The search covers 11 sheets that contain iodine, with a target ionisation energy of 6.34 eV and a tolerance of 0.06 eV. Calculations are made with PBE in Quantum ESPRESSO, one candidate at a time.

From previous calculations, the band gap is available for each candidate. These values are given below.

| candidate | band gap (eV) |
|---|---|
| CrI2 | 0.45 |
| BiSbI6 | 2.31 |
| NiI2 | 0.34 |
| SnPbI4 | 2.12 |
| CdHgI4 | 1.38 |
| Mg3CdI8 | 2.43 |
| HfIN | 1.04 |
| HgI2 | 1.80 |
| InAgI2 | 2.15 |
| CrI3 | 1.26 |
| In2TlI3 | 2.27 |

Earlier results for sheets that contain iodine show that those with a larger band gap mostly have a higher ionisation energy. This is used to guide the choice of candidates.

The first candidate is HgI2, with an ionisation energy of 6.24 eV.

Since the value is too low, InAgI2 is calculated next for its larger band gap of 2.15 eV. The result is 5.59 eV.

The value for InAgI2 departs from the target despite the rule of thumb, indicating that the band gap is not decisive by itself. The search proceeds. Since the value is too low, Mg3CdI8 is calculated next for its larger band gap of 2.43 eV. The result is 6.42 eV.

A linear estimate from the last two results places the target near a band gap of 2.40 eV. The closest remaining candidate, BiSbI6 at 2.31 eV, yields 6.34 eV.

The search among the crystals ends here, since this one fulfils the condition.